### Locating the pressure at which CuAgPdSn (R3m) attains a target lattice parameter a

At what pressure does CuAgPdSn (R3m) attain a lattice parameter a of 4.416 Å, to within 0.005 Å? Calculations with PBEsol in VASP are used to answer this. Calculations are available only at the following settings: 0, 3, 6, 9 and 12 GPa.

The first run, at 0 GPa, gives 4.475 Å. So far the value is too high. It is known that pressure usually shortens the lattice parameters. The search therefore moves to 6 GPa, and the result is 4.417 Å. With this result inside the tolerance, the search is complete after two runs.